Which of these 11 films with (110) faces reaches an ionisation energy of 6.6 eV within 0.2 eV? Running them in turn with PBEsol in the unnamed plane-wave code. Below is the mean nearest-neighbour distance for every candidate, taken from earlier calculations.

| candidate | crystal structure | film | mean nearest-neighbour distance (Å) |
|---|---|---|---|
| Mg2Ge(110) | antifluorite | 13.5 Å | 2.73 |
| SnSiO4(110) | C222_1 | 10.2 Å | 1.69 |
| Sr2ZnAsP(110) | Cmc2_1 | 8.2 Å | 2.57 |
| ZrTiO4(110) | C2/m | 7.4 Å | 1.87 |
| NiWO4(110) | P2/c | 3.5 Å | 1.88 |
| HfNF(110) | half-Heusler | 16.3 Å | 2.16 |
| ThCl4(110) | I4_1/amd | 17.9 Å | 2.69 |
| GaAlN2(110) | P4/mmm | 16.6 Å | 2.05 |
| SiS2(110) | I-42d | 9.7 Å | 2.08 |
| CuI(110) | zinc blende | 10.6 Å | 2.52 |
| Ba2YNbO6(110) | Fm-3m | 6.0 Å | 2.10 |

Among films with (110) faces, earlier results link a larger mean nearest-neighbour distance to a lower ionisation energy in most cases. The choice follows this.

Run 1 is CuI(110). Its ionisation energy comes out at 4.6 eV. Too low a result points to a smaller mean nearest-neighbour distance, and SiS2(110), at 2.08 Å, is calculated next, yielding 6.7 eV. The crystal we looked for is found. The search ends.